### Setting the strain along [1-100] under uniaxial stress to reach a target mean nearest-neighbour distance in GaSe (P6_3/mmc)

Using LDA in CP2K, we searched for the strain along [1-100] under uniaxial stress at which GaSe (P6_3/mmc) has a mean nearest-neighbour distance of 2.4208 Å, within 0.0004 Å. Only -1.5, -0.75, 0, +0.75 and +1.5 % are available as settings for the runs.

A first calculation at 0 % yields 2.4276 Å.

The current result is too high. Because stretching a crystal usually moves its atoms apart, the search moved to -1.5 %, which gave 2.4209 Å. This meets the target within the tolerance. The search required two runs.